The target was an effective electron mass of 0.61 mₑ, within 0.03 mₑ, among 11 crystals of three elements. Each candidate was calculated separately with WC in GPAW.

Earlier calculations had already given the minimum direct gap of every candidate. These values were as follows.

| candidate | structure | minimum direct gap (eV) |
|---|---|---|
| SnSiO4 | I-4 | 3.59 |
| Al3Sb2As | I-4m2 | 0.90 |
| SnSiO4 | P-4m2 | 1.82 |
| YAlN2 | R-3m | 2.06 |
| Sc3C2F | P-3m1 | 0.35 |
| TiSiO4 | F-43m | 4.33 |
| BaMg2P2 | P-3m1 | 1.67 |
| K2PdBr4 | P4/mmm | 1.20 |
| CaCo2Se4 | spinel | 0.62 |
| AlB2N3 | Imm2 | 3.15 |
| Al2SbAs | P-4m2 | 0.64 |

Since earlier results for crystals of three elements had mostly paired a larger minimum direct gap with a larger effective electron mass, this relation was used to pick the next candidate.

Al3Sb2As was calculated first and gave 0.13 mₑ. The result fell short of the target, and BaMg2P2, whose minimum direct gap was 1.67 eV, was chosen for its larger minimum direct gap. It gave 0.38 mₑ. The linear estimate from the last two results pointed to a minimum direct gap of about 2.38 eV, and YAlN2, whose minimum direct gap was 2.06 eV, came closest of the remaining crystals. It gave 0.31 mₑ. With YAlN2, the result went the wrong way despite the rule of thumb, which showed that the minimum direct gap alone did not settle the matter. The search was continued. A result that low called for a larger minimum direct gap. The next candidate, AlB2N3, with a minimum direct gap of 3.15 eV, gave 0.40 mₑ. Since the value was below the target, the search moved to a larger minimum direct gap with SnSiO4 (I-4), at 3.59 eV, which gave 0.61 mₑ. With this result, the crystal that had been sought was found after five runs.